We now seek, among 13 crystals that contain arsenic, a crystal with a band gap of 1.7 eV, allowing 0.1 eV. The band gap is obtained with mBJ in VASP 6.6.1 for one candidate after another. Before these calculations were made, the structures were relaxed with r2SCAN, a different method. The table below gives the mean atomic mass of each candidate, which is known beforehand.

```
candidate,mean atomic mass (u)
AlIn3SbAsP2 (Cm),78.8
Ga5InSb4As2 (Cm),91.7
LiAsO3 (R-3),26.0
InAsS4 (I-4),53.0
Ga2InAs3 (Pm),79.8
AlGa2As3 (Cm),65.2
ZnSnAs2 (I-42d),83.5
CdSnAs2 (I-42d),95.2
Ga2SbAs (P-4m2),84.0
Al5Ga3As8 (Cm),59.0
In3As2P (Cmc2_1),87.5
AlGa3SbAs3 (Amm2),72.8
Al3SbAsP (P3m1),51.4
```

Within crystals that contain arsenic, earlier results show a higher mean atomic mass mostly paired with a smaller band gap, and this is what guides the choice here.

1. For Ga2SbAs, the first candidate, the calculation gives a band gap of 0.7 eV.
2. To bring the value up, we move to a lower mean atomic mass and take AlGa3SbAs3, at 72.8 u. The calculation gives 0.7 eV.
3. Since the value is too low, the next candidate is Al5Ga3As8, with a lower mean atomic mass of 59.0 u. Its result is 1.9 eV.
4. A straight line through the last two points meets the target at a mean atomic mass of about 61.3 u. The nearest candidate left, AlGa2As3 with 65.2 u, gives 1.7 eV.

This crystal is therefore the one we were looking for.